Among 13 crystals that contain indium, which one has a Debye temperature of 329 K, to within 4 K? Each candidate is calculated in turn with PET-MAD-S 1.6, using UPET.

Each candidate is listed below together with its mean atomic mass, which is known in advance.

| candidate | mean atomic mass (u) |
|---|---|
| Al3InAs4 (P-43m) | 61.9 |
| AlInSbAs (P3m1) | 84.6 |
| In2TeSe (P4/mmm) | 109.1 |
| Ga3InSb4 (P3m1) | 101.4 |
| La3InC (Pm-3m) | 108.7 |
| AlIn5As6 (P-4m2) | 87.6 |
| Al2Ga3In3Sb8 (Cm) | 98.9 |
| AlIn5As4P2 (Pm) | 80.2 |
| Al2InSb3 (P3m1) | 89.0 |
| AlGa2In4As7 (C2) | 82.2 |
| Sc2Al3InN6 (C2/m) | 30.8 |
| Al3InSb2P2 (Pmm2) | 62.7 |
| In3TlAs3P (Amm2) | 100.6 |

For crystals that contain indium, previous calculations suggest that as the mean atomic mass rises, the Debye temperature tends to fall. We choose the next candidate on that basis.

The search begins with In2TeSe, for which the result is 190 K. This is too low, so the next candidate should have a lower mean atomic mass: Al2InSb3, with 89.0 u. It gives 236 K. The value lies below the target, and the next choice is therefore AlIn5As4P2, with a lower mean atomic mass of 80.2 u. Its result is 266 K. A linear estimate from the last two results suggests a mean atomic mass of about 61.7 u. Among those left, Al3InAs4 is nearest, with 61.9 u. Its result is 330 K. The target of 329 K is met within the tolerance, so this is the crystal we wanted.